Our goal here: a lattice parameter c of 6.8777 Å for BeTe (wurtzite), within 0.0100 Å, by choosing the right share of Te replaced by Bi. All runs are done with RPBE in SIESTA. Runs can only be done at the following settings: 0, 5.56, 12.5 and 25 %.

The first setting is 12.5 %, which gives 6.7245 Å. Since the value is too low and one run gives no direction, we try 5.56 % next, which gives 6.6784 Å. We moved away from the target, so the next run is at 25 %, on the other side. It gives 6.8744 Å. That falls within the tolerance, so the search is finished.